# Finding the share of Te replaced by S that gives Ba2GeTe2Se2 (P2_1/m) a chosen mean nearest-neighbour distance

The mean nearest-neighbour distance of Ba2GeTe2Se2 (P2_1/m) should come to 2.518 Å, within 0.009 Å. The question is which share of Te replaced by S achieves this. Runs with r2SCAN in VASP are used to find out. Only 0, 25, 50, 75 and 100 % can be used. Other settings are not available for runs.

The search starts at 50 %. The result is 2.616 Å. The result lies above the target. A second setting is needed to see the trend. At 0 %, the value is 2.702 Å. Wrong direction. The next run goes to the other side, at 100 %. It gives 2.522 Å. This lies within the tolerance. The search took three runs.